This search targets a Fermi velocity of 6.591 ×10⁵ m/s (within 0.020 ×10⁵ m/s) for MoB2 (P6/mmm) by varying the pressure. All runs use PBE in FLEUR. All structures were relaxed with PBEsol prior to the calculations reported here. Calculations were feasible at 0, 4, 8, 12 and 16 GPa and at no other setting.

My first run, at 8 GPa, gives 6.728 ×10⁵ m/s. The value so far exceeds the target. To find the right direction, I make a second run at 16 GPa and find 6.895 ×10⁵ m/s. Drawing a straight line through the two most recent results, I place the target at about 1.4 GPa. The calculation at 0 GPa, the closest setting available, yields 6.552 ×10⁵ m/s. The runs at 0 GPa and 8 GPa enclose the target. A run at 4 GPa in between yields 6.641 ×10⁵ m/s. Neither 0 GPa nor 4 GPa reaches 6.591 ×10⁵ m/s within the tolerance, although these neighbouring settings enclose it. I therefore report 0 GPa, whose result of 6.552 ×10⁵ m/s is the closest. From a linear interpolation between the two results, the target would be met at about 1.8 GPa.